Search over the pressure for a specified lattice parameter c in Al3Cu2Ru5 (P2/m)

Target: a lattice parameter c of 6.61 Å for Al3Cu2Ru5 (P2/m), within 0.01 Å. The setting varied is pressure, and each run is carried out with PBEsol in VASP. The workflow supports runs at the following settings only: 0, 5, 10, 15 and 20 GPa.

A first calculation at 15 GPa returns 6.49 Å. At this point the result is too low. It is known that pressure usually shortens the lattice parameters, so the search moves to 10 GPa, obtaining 6.52 Å. A straight line through the last two runs reaches the target at about -5.0 GPa. The nearest available setting is 0 GPa, which gives 6.61 Å. At 0 GPa the result, 6.61 Å, lies within tolerance of the target of 6.61 Å, and the search ends after three runs.